## Finding the strain along [11-20] under uniaxial stress that gives ZrB2 (P6/mmm) a chosen density

For ZrB2 (P6/mmm), the strain along [11-20] under uniaxial stress is varied until the density reaches 5.942 g/cm³ within 0.007 g/cm³, with each run calculated by PBE in CP2K 2026.2. The choice is limited to 0, +1.2, +2.4 and +3.6 %, because runs were possible only at these settings.

The first run, at 0 %, gives 6.040 g/cm³.

Up to this point the value was too high. It is known that stretching a crystal usually lowers its density, so the search moved to +1.2 % and obtained 5.990 g/cm³.

A linear estimate from the last two runs puts the target at about +2.4 %, so the next run is at +2.4 %, the nearest setting available. It gives 5.941 g/cm³.

This meets the target within the tolerance, which ended the search.